Looking for the share of Ti replaced by Hf that gives TiB2 (P6/mmm) a maximum zone-centre vibration frequency of 894.76 cm⁻¹ (within 7.00 cm⁻¹). Using PET-OMAD-S in UPET. Settings are limited to 0, 33.3, 66.7 and 100 %. Other values cannot be run.

Started at 33.3 %. Result: 877.69 cm⁻¹.

Value too low so far. Direction unknown, so tried 100 %. Got 762.37 cm⁻¹.

Direction was wrong. Other side, 0 %, gives 899.18 cm⁻¹.

Close enough to 894.76 cm⁻¹. Search done after three runs.

For exactly 894.76 cm⁻¹, interpolation gives about 6.8 %.